The question addressed here is which pressure gives SiO2 (P3_121) a minimum direct gap of 6.213 eV, with a tolerance of 0.030 eV. The answer is obtained from PBEsol calculations in VASP. Calculations are available only at the following settings: 0, 5, 10 and 20 GPa.

A first calculation is carried out at 10 GPa. It gives 6.341 eV.

The value exceeds the target, but one run alone does not indicate the direction of change. A second calculation at 20 GPa gives 6.598 eV.

From the last two points, a linear estimate puts the target at roughly 5.0 GPa. Using 5 GPa, the nearest available setting, the calculation gives 6.198 eV.

As this lies within the tolerance, the search terminates here.